Search over pressure for a chosen change in volume per atom of Pb2SeS (P4/mmm)

The task is to find the pressure at which Pb2SeS (P4/mmm) has a change in volume per atom of -7.0 %, to within 0.2 %. I use SevenNet-0 in SevenNet for the runs. The available settings are 1, 2, 3 and 4 GPa. I cannot run the calculation at any other value.

The first run, at 2 GPa, gives -3.9 %.

This is too high. To learn which way to move, I run a second point at 4 GPa, which gives -7.0 %.

This result is close enough to the target of -7.0 %, and I end the search after two runs.